At which pressure does the lattice parameter a of Zr3Fe4Sb2 (P-62m) come to 6.4867 Å, within 0.0040 Å? The following runs with PBEsol in GPAW 26.7.0 settle this. Runs are limited to 0, 1.5, 3, 4.5 and 6 GPa, and no other setting can be chosen.

Our first setting is 6 GPa. The result is 6.4799 Å. So far the result is too low, and pressure usually shortens the lattice parameters. The search therefore moves to 4.5 GPa, on the side that corrects this, and obtains 6.4988 Å. The search ends without a setting inside the tolerance. The target of 6.4867 Å falls between the results of 4.5 GPa and 6 GPa, two neighbouring settings, but neither lands close enough. The better of them is 6 GPa, at 6.4799 Å. Linear interpolation between the two results gives about 5.5 GPa for the target.